We set out to find which of 9 single layers that contain arsenic has an electron affinity of 3.55 eV, within 0.04 eV, calculating the electron affinity with HSE06@PBE in GPAW for one candidate at a time. Before these calculations, the crystal structures had been relaxed with r2SCAN. The table below lists the band gap of the candidates, taken from calculations carried out earlier.

| candidate | band gap (eV) |
|---|---|
| PbAsSe | 1.3 |
| GeAsSe | 2.7 |
| SbAsO4 | 5.1 |
| Sb2AsPS8 | 1.7 |
| GeAs | 2.1 |
| SiAs | 2.4 |
| Sb2AsPSe8 | 1.1 |
| As | 2.2 |
| SnAsSe | 2.4 |

Since earlier work on single layers that contain arsenic found that a larger band gap usually accompanies a smaller electron affinity, the candidates were chosen with this in mind.

The search opened with GeAsSe, which gave 3.49 eV. That was lower than wanted, so the search continued with SiAs, which has a smaller band gap at 2.4 eV. Its result was 3.43 eV. Against our expectation, SiAs took us further from the target, which shows that the band gap is not the only factor involved. The search went on nonetheless. As that fell short of the target, As followed, a crystal with a smaller band gap (2.2 eV), and it gave 3.53 eV. With this result the sought crystal had been found, and no further candidates were examined.